We want the biaxial strain in the (0001) plane at which GaAs (wurtzite) has a maximum zone-centre phonon frequency without LO shift of 266 cm⁻¹, to within 1 cm⁻¹. To find it we run PBEsol+D3 in GPAW 26.7.0 at several settings. Calculations can be done at -3, -1.5, 0, +1.5 and +3 %, and at no other setting.

Starting point: 0 %, which gives 273 cm⁻¹.

Above target. To learn which way the value moves, we run at -3 % as well and obtain 290 cm⁻¹.

A straight line through the last two runs reaches the target at about +1.2 %. The nearest setting we can use is +1.5 %, and it gives 268 cm⁻¹.

The last step went the right way but not far enough, so we go further, to +3 %. It gives 263 cm⁻¹.

We stop here with no setting that works. The results for +1.5 % and +3 % lie on either side of 266 cm⁻¹, and these two settings are next to each other, so there is nothing in between to try. Neither is within the tolerance. The closest is +1.5 %, giving 268 cm⁻¹, and a straight line between the two results crosses the target at about +2.1 %.